Screening crystals of space group P3m1 that contain tellurium by band gap

Among 8 crystals of space group P3m1 that contain tellurium, one with a band gap of 0.709 eV to within 0.040 eV is sought. Each candidate in turn is calculated with r2SCAN in GPAW. The following table gives the known mean atomic mass of every candidate.

```
candidate    mean atomic mass (u)
Zn5PbTe6                      108
Zn6TeSe3S2                     68
Hg4TeSe3                      146
Zn4TeSe3                       78
Mg4Te2SeS                      58
Zn6TeSeS4                      61
Zn3Pb3Te5Se                   128
Cd4TeSe3                      102
```

Earlier results for crystals of space group P3m1 that contain tellurium show that those with a higher mean atomic mass mostly have a smaller band gap. This relation guides the choice among the candidates.

The search starts with Mg4Te2SeS, which gives 2.344 eV. This is too high, so a crystal with a higher mean atomic mass comes next: Zn3Pb3Te5Se, with a mean atomic mass of 128 u. It gives 0.162 eV. A straight line through the last two results suggests a mean atomic mass near 110 u. Zn5PbTe6, at 108 u, is the nearest remaining candidate and yields 0.727 eV. The result agrees with 0.709 eV within the tolerance, which identifies this crystal as the one sought.